The question here is which of 11 films that contain gallium has a band gap of 0.32 eV, within 0.07 eV. We calculate the band gap one candidate at a time with PBEsol in the unnamed code. We start from what earlier calculations tell us about the mean nearest-neighbour distance of each candidate:

```
candidate        crystal structure                     film  mean nearest-neighbour distance (Å)
Ga5Bi3P2(110)                    –   11 Å, P at the surface                                2.539
AgGaS2(110)                  I-42d                    6.0 Å                                2.281
NbGaO4(001)                   P2/c                    4.9 Å                                1.855
GaAlAs2(11-20)                P3m1                   12.0 Å                                2.431
MnGaNi2(100)                I4/mmm                    5.6 Å                                2.439
GaCuO2(11-20)                 R-3m                    5.9 Å                                1.852
Ti2GaIn4(100)                    –  10 Å, Ga at the surface                                2.814
Ga2AgAsSe2(100)              I-4m2                    8.0 Å                                2.431
Ga3As2P(100)                  Imm2                    3.9 Å                                2.336
AlGaInSb3(100)                Imm2                   11.1 Å                                2.679
GaPt(110)                    P2_13                    3.5 Å                                2.478
```

For films that contain gallium, earlier results suggest that a larger mean nearest-neighbour distance mostly goes with a smaller band gap. That tells us which candidate to try.

We start with Ga3As2P(100), and its band gap comes out as 1.60 eV. The result exceeds the target, so a larger mean nearest-neighbour distance is needed. Ti2GaIn4(100) has 2.814 Å and gives 0.00 eV. A straight line through the two latest results crosses the target at a mean nearest-neighbour distance of about 2.718 Å. So we pick AlGaInSb3(100), with 2.679 Å, and get 0.45 eV. After three runs, the picture is this. Based on our results and the rule behind the search, the wanted crystal should have a mean nearest-neighbour distance between 2.679 Å and 2.814 Å. When we check the untried candidates, not one of them has a mean nearest-neighbour distance in that interval. So we close the search without finding it. For reference, the closest value we saw was AlGaInSb3(100)'s, 0.45 eV.